## Finding the biaxial strain in the (110) plane that gives ZnAl2Se4 (I-42m) a chosen strain normal to the plane

At which biaxial strain in the (110) plane does the strain normal to the plane of ZnAl2Se4 (I-42m) reach 0.82 %, within 0.07 %? HISS calculations in the unnamed plane-wave code answer this. Runs are possible at -2, -1, +1 and +2 %, and at no other setting.

A first run at +1 % returns -0.35 %. The current result is too low. We use the fact that a crystal that is stretched in a plane usually gets thinner across it and choose -1 % as the next setting. This run gives 0.38 %. A straight line through the last two runs reaches the target at about -2.2 %. The nearest available setting, -2 %, gives 0.81 %. This matches the target 0.82 % within the tolerance, so no further run is needed. The search uses three runs.